Goal: find, among 9 films that contain copper, a crystal whose surface energy is 0.77 J/m² give or take 0.02 J/m². Method: SevenNet-l3i5+D3(BJ), code: SevenNet, one crystal per run. The table below lists the mean nearest-neighbour distance of each candidate, taken from earlier calculations.

| candidate | crystal structure | film | mean nearest-neighbour distance (Å) |
|---|---|---|---|
| Cu2O(111) | Pn-3m | 9.8 Å | 1.84 |
| CuScO2(11-20) | P6_3/mmc | 8.0 Å | 1.89 |
| AlCuNCl(11-20) | P3m1 | 6.5 Å | 1.95 |
| LaCuSeO(100) | P4/nmm | 8.0 Å | 2.34 |
| AlInCu2O4(010) | C2/m | 6.0 Å | 1.86 |
| CuInS2(110) | I-42d | 5.9 Å | 2.29 |
| InCuO2(11-20) | P6_3/mmc | 8.3 Å | 1.91 |
| InCuSe2(110) | I-42d | 6.2 Å | 2.41 |
| Cs2NbCuSe4(100) | Fddd | 5.7 Å | 2.68 |

To pick candidates we lean on earlier results for films that contain copper: those with a larger mean nearest-neighbour distance mostly have a lower surface energy.

1. First up is AlInCu2O4(010), with a result of 1.04 J/m².
2. To bring the value down we choose a larger mean nearest-neighbour distance: LaCuSeO(100) has 2.34 Å and gives 1.00 J/m².
3. The result is above the target. We move to a larger mean nearest-neighbour distance and pick Cs2NbCuSe4(100) (2.68 Å), which gives 0.76 J/m².

That is close enough to 0.77 J/m², and this crystal is the one we were after.